## Crystals of three elements: selection by band gap

This section searches 12 crystals of three elements for one with a band gap of 3.64 eV to within 0.09 eV, calculating the band gap of each candidate in turn with PBE+U in Quantum ESPRESSO. The crystal structures were relaxed beforehand with PBE. The following table gives the mean atomic mass, known beforehand, for every candidate.

```
candidate,structure,mean atomic mass (u)
SnSiO4,Cmmm,35.1
Cu2GeO2,C2/c,46.3
HfTi3O8,P2,37.5
Mg3HgS4,Cm,50.2
Mg2SiO4,I4/mmm,20.1
TiSiO4,Cmmm,23.3
Hg2TeSe,R3m,151.9
ZrTiO4,I4_1md,33.8
CaMnO2,C2/m,31.8
CdSnO3,R-3,55.8
MgZnO2,P4/mmm,30.4
La2Ti2O7,Cmc2_1,44.1
```

Earlier results for crystals of three elements show that those with a higher mean atomic mass mostly have a smaller band gap. This guides the choice of candidates.

1. The search begins with Mg3HgS4, for which the calculated band gap is 1.65 eV.
2. The value is below the target. The next candidate, TiSiO4, has a lower mean atomic mass (23.3 u) and gives 1.35 eV.
3. The result for TiSiO4 moved away from the target, against the rule of thumb. The mean atomic mass is therefore not all that counts. The search continues. Since the result falls short of the target, the search turns to Mg2SiO4, whose mean atomic mass is lower, at 20.1 u. Its result is 3.58 eV.

This crystal satisfies the tolerance for the target value 3.64 eV, which ends the search after three runs.